Which of 12 crystals of three elements has a mean nearest-neighbour distance of 2.06 Å, within 0.03 Å? I calculated the mean nearest-neighbour distance with PBEsol in Quantum ESPRESSO, one candidate at a time.

I already had the mean atomic mass for each candidate, as given below.

| candidate | mean atomic mass (u) |
|---|---|
| NbMoN2 (P321) | 54.2 |
| TaWN2 (P4/mmm) | 98.2 |
| NaNiO2 (R-3m) | 28.4 |
| FeNi2Au (R-3m) | 92.6 |
| Al4P3N (P-43m) | 26.9 |
| Fe3Co4Ni (P-6m2) | 57.7 |
| NbNF (Pmn2_1) | 42.0 |
| Mg5ZnO6 (C2/m) | 23.6 |
| Zr2FePd3 (R-3m) | 92.9 |
| Hf3Nb2Se10 (I4/mmm) | 100.7 |
| NbCo2Ag (Heusler) | 79.7 |
| Al3GaO6 (R-3) | 24.7 |

For crystals of three elements, earlier results indicate that a higher mean atomic mass mostly goes with a larger mean nearest-neighbour distance, and I chose the candidates with this in mind.

My first calculation was for NbNF. The result is 1.98 Å.

That is too low, so I turned next to a crystal with a higher mean atomic mass: NbMoN2, whose mean atomic mass is 54.2 u. It gives 2.04 Å.

I therefore take this crystal as the answer to the search, after two runs in total.